The band gap of MgZnO2 (I-42d) depends on the biaxial strain in the (001) plane. Which biaxial strain in the (001) plane gives 2.721 eV, within 0.006 eV? LAK calculations in VASP 6.6.1 are used to find out. Before these calculations, all structures had been relaxed with PBEsol. Runs are available only at -0.75, 0, +0.75 and +1.5 %.

First run: 0 %, giving 2.764 eV.

This is above the target. To find the direction, a second run is made at +0.75 %. It gives 2.723 eV. This meets the target. At +0.75 % the value is 2.723 eV. The search took two runs.